**The density of Zn3Pt3Sn2 (P-6m2) as a function of biaxial strain in the (0001) plane**

At which biaxial strain in the (0001) plane the density of Zn3Pt3Sn2 (P-6m2) reaches 13.02 g/cm³, within 0.03 g/cm³, is determined below by a series of PBEsol calculations in VASP. The available runs are restricted to the settings -1.5, 0, +1.5 and +3 %.

The first run, at 0 %, gives 12.80 g/cm³. The last value was too low. Because stretching a crystal usually lowers its density, the search continued at -1.5 %, where the value is 13.00 g/cm³. This meets the target within the tolerance, and the search is concluded.